In this example we search 11 crystals that contain arsenic for a band gap of 1.16 eV, allowing 0.04 eV, and we calculate the band gap of one candidate at a time with HSE06@PBE in GPAW. The crystal structures used here had been relaxed beforehand with PBE.

To steer the search we use the mean atomic mass, which is already known for every candidate, as shown in the table below.

| candidate | mean atomic mass (u) |
|---|---|
| Li4Zn4As3P (P-43m) | 45.42 |
| Al5Ga3As7P (Cm) | 56.22 |
| CsRb3Pd2Bi2As2 (Amm2) | 117.00 |
| LiBeAs (P4/nmm) | 30.29 |
| Na4Ag2SbAs (Amm2) | 63.05 |
| Li3As (Fm-3m) | 23.94 |
| Al6Sb3As2P (P31m) | 59.00 |
| Al6GaInB4As12 (P1) | 53.70 |
| HgAs2O6 (P-31m) | 49.60 |
| Al6SbAs4P (Cm) | 51.19 |
| KNaGeAs2 (Ima2) | 56.91 |

Earlier results for crystals that contain arsenic show that those with a higher mean atomic mass mostly have a smaller band gap, and this guides our choice among the candidates.

Our first choice is Li3As, for which we obtain 1.77 eV.

Since the result is too high, KNaGeAs2 comes next. Its mean atomic mass of 56.91 u is higher. The calculation gives 1.31 eV.

If we draw a straight line through the last two results, the target falls at a mean atomic mass of roughly 67.66 u. The closest remaining candidate is Na4Ag2SbAs, at 63.05 u, which yields 1.14 eV.

That falls within the tolerance, so the search ends here with this crystal after three runs.